The change in volume per atom of lutetium-doped crystals and the search for a target value

Which of 10 lutetium-doped crystals has a change in volume per atom of 0.9 %, within 0.1 %? To find out, the change in volume per atom is calculated with PBEsol in the unnamed code for one candidate at a time. Earlier calculations provide the distance to the site's neighbours of every candidate. These values are collected in the following table.

```
candidate  crystal structure                      defect  mean distance to neighbours (Å)
TiO2                P4_2/mnm  Lu-doped, cell of 24 atoms                            2.152
Cu2ZnSnS4                I-4  Lu-doped, cell of 32 atoms                            2.522
CdS                 wurtzite  Lu-doped, cell of 36 atoms                            2.542
CaCdC2O6                 R-3  Lu-doped, cell of 40 atoms                            2.225
TiN                rock salt  Lu-doped, cell of 32 atoms                            2.192
InP              zinc blende  Lu-doped, cell of 32 atoms                            2.620
LaAlO3                  R-3c  Lu-doped, cell of 40 atoms                            2.638
NbN                  WC type  Lu-doped, cell of 36 atoms                            2.288
IrO2                P4_2/mnm  Lu-doped, cell of 24 atoms                            2.111
Au5Sn                    R32  Lu-doped, cell of 24 atoms                            2.974
```

To guide the choice, we rely on earlier results for lutetium-doped crystals: in these, a larger distance to the site's neighbours is mostly found together with a smaller change in volume per atom.

The first candidate is Lu-doped TiO2. Its change in volume per atom is 4.9 %.

To bring the value down, the next candidate is Lu-doped LaAlO3, with a larger distance to the site's neighbours, namely 2.638 Å. Its result is −0.7 %.

Drawing a straight line through the last two results, we expect the target near a distance to the site's neighbours of 2.499 Å. The closest remaining candidate is Lu-doped Cu2ZnSnS4 (2.522 Å), which yields 0.4 %.

Since the value is too low, we choose Lu-doped NbN, which has a smaller distance to the site's neighbours of 2.288 Å. The calculation yields 0.9 %.

This crystal therefore meets the target of 0.9 % within the tolerance, and the search ends after four runs.